We search for the pressure that sets the mean nearest-neighbour distance of ZrMo3N4 (P-3m1) to 2.1479 Å within 0.0010 Å. Each run uses PBEsol in the unnamed plane-wave code. Calculations are available only at 0, 3, 6, 9 and 12 GPa.

We begin with 9 GPa, which gives 2.1527 Å. The result to date is too high. The next step follows from the fact that pressure usually brings the atoms closer together. Setting 12 GPa gives 2.1474 Å.

The target, 2.1479 Å, is thus met within the tolerance. In total the search took two runs. The exact value 2.1479 Å corresponds to roughly 11.72 GPa, by interpolation between the runs.